At which share of Si replaced by C does the lattice parameter b of Si (C2/m) come to 2.521 Å, within 0.070 Å? This is determined with PBEsol in VASP. No settings other than 0, 12.5, 50, 75 and 100 % were considered in the runs.

At 0 %, the first run yields 3.841 Å.

Since the value at the extreme setting was already too high, the search is limited to the settings on one side. 12.5 % is tried next and gives 3.625 Å.

Linear estimation from the last two results gives about 76 %. At 75 %, the nearest setting available, 2.873 Å is obtained.

The direction was correct, though the target was not yet reached. At 100 %, further along, 2.513 Å is obtained.

The target of 2.521 Å is met within the tolerance, and the search is stopped.